Question: which of the 11 films that contain tin reaches a surface energy of 0.88 J/m², within 0.04 J/m²? It is answered by calculating one candidate at a time with CHGNet 0.3.0 in the chgnet package.

Given data: the mean nearest-neighbour distance of every candidate, taken from earlier calculations.

| candidate | crystal structure | film | mean nearest-neighbour distance (Å) |
|---|---|---|---|
| SnSe(110) | rock salt | 10.5 Å | 2.902 |
| ZrNiSn(110) | half-Heusler | 10.7 Å | 2.608 |
| GeSnO4(100) | P-42_1m | 4.6 Å | 1.823 |
| Sr2TiSnO6(100) | I4/m | 11.3 Å | 2.066 |
| MnNi2Sn(110) | Heusler | 4.2 Å | 2.468 |
| SnSiO4(100) | Pmn2_1 | 8.9 Å | 1.822 |
| MgSnO3(11-20) | R-3 | 8.0 Å | 2.027 |
| WSn2(0001) | P6_222 | 7.5 Å | 2.777 |
| NaSn2As2(11-20) | R-3m | 6.1 Å | 2.725 |
| HfSnO4(100) | Cmmm | 10.2 Å | 2.037 |
| PtSi2SnC2(010) | Imm2 | 9.7 Å | 1.994 |

Since earlier results for films that contain tin mostly pair a larger mean nearest-neighbour distance with a lower surface energy, this trend directs the search. Starting with MnNi2Sn(110), the result is 0.75 J/m². The result lies below the target, so Sr2TiSnO6(100), whose mean nearest-neighbour distance is smaller at 2.066 Å, is tried. It gives 0.86 J/m². Here the crystal meets the target of 0.88 J/m², and no further candidates need checking.